Exercise: at which biaxial strain in the (001) plane does the maximum zone-centre phonon frequency without LO shift of SiC7 (P-43m) reach 1203.17 cm⁻¹, within 2.00 cm⁻¹? We answer this with calculations using PBE in GPAW 26.7.0. Calculations are available only at 0, +0.8, +1.6 and +2.4 %.

The first setting is 0 %. The value there is 1216.28 cm⁻¹. Step 2. The value from the first run is too high. That run used an end setting, so all remaining settings lie on one side of it. We take +0.8 % next. The result is 1203.14 cm⁻¹. The result lies within the tolerance. We are done after two runs. The exact target of 1203.17 cm⁻¹ would lie at about +0.798 %, by interpolation between the runs.